I wanted to find which of 11 crystals with the rock-salt structure has a lattice parameter a of 6.0546 Å, within 0.0600 Å, calculating the lattice parameter a for one candidate at a time with LDA in ABINIT.

Known mean atomic mass of the candidates:

```
candidate	mean atomic mass (u)
SnSe	98.8
NbC	52.5
NbN	53.5
NbAs	83.9
KF	29.0
BeO	12.5
NaF	21.0
ScN	29.5
SnAs	96.8
LiBr	43.4
PbSe	143.1
```

To choose among the candidates, I rely on earlier results for crystals with the rock-salt structure, which show that those with a higher mean atomic mass mostly have a larger lattice parameter a. I started with LiBr and obtained 5.3100 Å. To bring the value up, I picked NbAs, with a higher mean atomic mass (83.9 u), and got 5.1784 Å. For NbAs the value moved the wrong way, so the mean atomic mass is only a rough guide. The search continued. Since the value falls short of the target, I took PbSe, whose mean atomic mass is higher at 143.1 u. The result was 6.0418 Å. That matches the target of 6.0546 Å within the tolerance, so this is the crystal I was after.